## Searching among crystals of three elements for a crystal with a chosen volume per atom

This search looks among 13 crystals of three elements for a volume per atom of 13.855 Å³ within 0.700 Å³. Each candidate is calculated in turn with PBEsol in VASP. Below, each candidate is listed with its known mean atomic mass.

\begin{tabular}{lr}
\hline
candidate & mean atomic mass (u) \\
\hline
Co3Ru2Si10 (R-3m) & 43.99 \\
CaSnS2 (R-3m) & 55.73 \\
Cu3TeSe (Pm) & 79.44 \\
ZrTi3Si4 (Pmmm) & 43.40 \\
AlIn3N4 (R-3m) & 53.43 \\
TiAlAg6 (Pmm2) & 90.26 \\
CdHgS2 (P4/mmm) & 94.28 \\
FeCoB2 (P2\_1/m) & 34.10 \\
Ge3SnTe4 (Pm-3m) & 105.88 \\
Al4Bi3Sb (I4mm) & 107.08 \\
In3BiP2 (I-4m2) & 102.56 \\
KSn2As2 (R-3m) & 85.27 \\
Li3BiO4 (Pmn2\_1) & 36.72 \\
\hline
\end{tabular}

Earlier results for crystals of three elements show that those with a higher mean atomic mass mostly have a larger volume per atom. This guides the choice among the candidates.

1. The first candidate is In3BiP2, with a volume per atom of 29.091 Å³.
2. Too high. Next is Co3Ru2Si10, whose mean atomic mass of 43.99 u is lower, with a result of 13.382 Å³.

That matches 13.855 Å³ closely enough, so the search stops after two runs.